Matching a required maximum zone-centre phonon frequency without LO shift within crystals that contain niobium

The search covers 11 crystals that contain niobium and seeks a maximum zone-centre phonon frequency without LO shift of 222 cm⁻¹, within 20 cm⁻¹. The maximum zone-centre phonon frequency without LO shift of each candidate is calculated separately with PET-OMat-S in UPET. The bulk modulus of the candidates, as obtained in earlier calculations, is summarised in the following table.

| candidate | structure | bulk modulus (GPa) |
|---|---|---|
| HfNbN2 | P-3m1 | 287.06 |
| ZrNbSiGe | R3m | 126.50 |
| NbB2 | P6/mmm | 262.91 |
| TiNb5 | P2/m | 155.77 |
| Zr2NbCN2 | I4mm | 245.03 |
| TaNb5N6 | Pmm2 | 320.90 |
| Nb3Cr3Ga2 | Pmm2 | 159.90 |
| NbGaBi | Cc | 86.91 |
| Nb2CrWN2 | P4mm | 285.42 |
| Ta2NbWMo2 | Cmm2 | 222.99 |
| TiNbAl2Pt4 | P4/mmm | 189.21 |

For crystals that contain niobium, earlier results indicate that the bulk modulus and the maximum zone-centre phonon frequency without LO shift mostly rise together: a higher bulk modulus tends to accompany a higher maximum zone-centre phonon frequency without LO shift. The choice of candidates follows this. Starting with ZrNbSiGe, the maximum zone-centre phonon frequency without LO shift is found to be 368 cm⁻¹. Too high a value calls for a lower bulk modulus, so NbGaBi (86.91 GPa) follows. It gives 234 cm⁻¹. The search ends with NbGaBi, whose value of 234 cm⁻¹ meets the target after two runs.